Search for a specified band gap among films with (100) faces that contain oxygen

The objective is to find, among 14 films with (100) faces that contain oxygen, a crystal whose band gap is 2.9 eV within 0.1 eV. Each candidate is calculated separately with HSE06 in the unnamed code.

The following table summarises the mean nearest-neighbour distance of the candidates, taken from earlier calculations.

```
candidate      crystal structure    film  mean nearest-neighbour distance (Å)
Pb3O4(100)                  Pbam  13.6 Å                                2.199
Ba2Cu2O3(100)               C2/m   6.5 Å                                1.975
BaY2NiO5(100)               Immm   3.7 Å                                2.169
Sr2TiO4(100)              I4/mmm   5.8 Å                                2.084
HfO2(100)                 P2_1/c   5.0 Å                                1.988
SiO2(100)                 rutile   8.4 Å                                1.723
Ga2O3(100)                  Pbcn  11.0 Å                                1.903
BiVO4(100)              I4_1/amd  11.0 Å                                1.794
ScHfTaO6(100)             P4_2nm   7.2 Å                                1.949
Ca2PtO4(100)                Pbam  11.4 Å                                2.083
Ca2SnO4(100)                Pbam  14.3 Å                                2.126
Sr3SiO(100)                 Pnma   3.5 Å                                2.569
Zn2GaNO2(100)             Cmc2_1   9.6 Å                                1.911
Ba2ZrO4(100)              I4/mmm   4.2 Å                                2.181
```

Within films with (100) faces that contain oxygen, earlier results show a smaller band gap for most of those with a larger mean nearest-neighbour distance. This serves as a guide in choosing among the candidates.

1. The search begins with BiVO4(100). Its band gap is calculated as 3.8 eV.
2. To lower the result, the next crystal has a larger mean nearest-neighbour distance: Zn2GaNO2(100), at 1.911 Å. Its calculation gives 2.9 eV.

The search concludes with Zn2GaNO2(100), whose value of 2.9 eV is within tolerance of the target of 2.9 eV.